To find the pressure giving GaAlN2 (R3m) a minimum direct gap of 4.43 eV (tolerance 0.01 eV), a series of GLLB-SC calculations was carried out in GPAW 26.7.0. Structural relaxation was carried out separately, with PBEsol, before these values were calculated. Calculations are available only at 0, 1.5, 3 and 4.5 GPa.

A first run at 4.5 GPa yields 4.58 eV. With the first result too high at an end of the range, only one side of the settings was left to try. Setting 1.5 GPa came next and yielded 4.43 eV. That is close enough to the target of 4.43 eV, and the search stops after two runs.